Finding the biaxial strain in the (001) plane that gives B4PN3 (Cm) a chosen minimum direct gap

Our target is a minimum direct gap of 2.26 eV for B4PN3 (Cm), within 0.02 eV. We vary the biaxial strain in the (001) plane and calculate each setting with PBE in CP2K. Here the calculation accepts only a few settings, namely -1.5, -0.75, 0, +0.75 and +1.5 %.

Our first setting is 0 %. It gives 2.15 eV. We fall short of the target, but one point does not tell us which way to move. A second run at -0.75 % gives 2.04 eV. We fit a straight line to the last two runs and read off about +0.75 %. The run at +0.75 %, nearest to that, gives 2.23 eV. The last step goes the right way but not far enough, so we move on to +1.5 %. It gives 2.27 eV. That value lies close enough to the target, 2.26 eV, and we stop after four runs.

Here are all the runs from this section, in the order we carried them out.

| strain (%) | minimum direct gap (eV) |
|---|---|
| 0 | 2.15 |
| -0.75 | 2.04 |
| 0.75 | 2.23 |
| 1.5 | 2.27 |